## Matching a wanted substitution energy within a set of antimony-doped crystals

Among 12 antimony-doped crystals, we look for one whose substitution energy is 0.778 eV, to within 0.070 eV. Each candidate is calculated separately with PET-OMat-S, using UPET 0.3.1.

From earlier calculations, the distance to the site's neighbours of each candidate is already known. The values are listed below.

```
candidate  crystal structure                                                              defect  mean distance to neighbours (Å)
SnGeSiC                 P3m1                                          Sb-doped, cell of 36 atoms                             2.27
Cr2CdS4               spinel                                          Sb-doped, cell of 28 atoms                             2.61
RhSi                   P2_13                                          Sb-doped, cell of 32 atoms                             2.64
CrAgSeS                  R3m                                          Sb-doped, cell of 28 atoms                             2.77
Si3Ge3N8                  Cc                                          Sb-doped, cell of 28 atoms                             2.03
GaP              zinc blende                                          Sb-doped, cell of 54 atoms                             2.57
Si4GeC3                 Amm2                                          Sb-doped, cell of 32 atoms                             2.40
SiSnC2                  P3m1                                          Sb-doped, cell of 32 atoms                             2.17
Si7Ge9                  P3m1                                          Sb-doped, cell of 48 atoms                             2.63
Sc2BiP              P6_3/mmc                                          Sb-doped, cell of 32 atoms                             3.02
ZnSe                wurtzite  Sb-doped, +2% biaxial strain in the (0001) plane, cell of 36 atoms                             2.56
Si9Ge5                   R3m                                          Sb-doped, cell of 42 atoms                             2.61
```

In earlier results for antimony-doped crystals, crystals whose distance to the site's neighbours is larger mostly have a substitution energy that is lower. This gives us a reasonable order in which to try the candidates.

For Sb-doped Sc2BiP, the first crystal we calculate, the substitution energy is −0.477 eV.

Since the value is too low, the next candidate should have a smaller distance to the site's neighbours. We take Sb-doped Si7Ge9, with 2.63 Å, which gives 0.737 eV.

With this, the target of 0.778 eV is met, and the search among the crystals ends.